We look for the biaxial strain in the (110) plane at which the mean nearest-neighbour distance of HfN (rock salt) reaches 2.1678 Å, within 0.0040 Å, and answer this with PBEsol calculations in the unnamed plane-wave code. At present the workflow accepts just the settings -3.6, -2.4, -1.2 and 0 %.

The first result is 2.2238 Å, at -1.2 %.

The current value is too high, and stretching a crystal usually moves its atoms apart. The next run therefore uses -3.6 % and returns 2.1698 Å. This lies within the tolerance, and the search closes after two runs.